Looking for a target band gap among crystals of space group P-43m

This search goes through 13 crystals of space group P-43m to find one with a band gap of 2.748 eV, within 0.100 eV. The band gap is calculated for one candidate at a time, using PBEsol in SIESTA 5.4.2. The table below lists the formation energy for each candidate, as found in earlier calculations.

| candidate | formation energy (eV/atom) |
|---|---|
| GaAl3As4 | −0.42 |
| KLi4Ag3S4 | −0.81 |
| CdHg3Te4 | −0.20 |
| Mg4Se3S | −1.28 |
| Li4Zn4AsP3 | −0.53 |
| Mg4TeSe3 | −1.12 |
| Hg4TeSe3 | −0.21 |
| AlAgPtRu | −0.17 |
| In4Sb3N | 0.09 |
| NaAg3I4 | −0.62 |
| In7Au4Sn | −0.20 |
| Zn3HgTe4 | −0.24 |
| Ba4Cl5F3 | −3.14 |

Among crystals of space group P-43m, a higher formation energy has mostly gone together with a smaller band gap in earlier results, which helps guide the choice here.

Our first calculation is for In4Sb3N. The result is 0.000 eV. The result is below the target, so we move to a lower formation energy and try Mg4Se3S, at −1.28 eV/atom. It gives 2.748 eV. So this crystal matches within the tolerance, and the search stops here.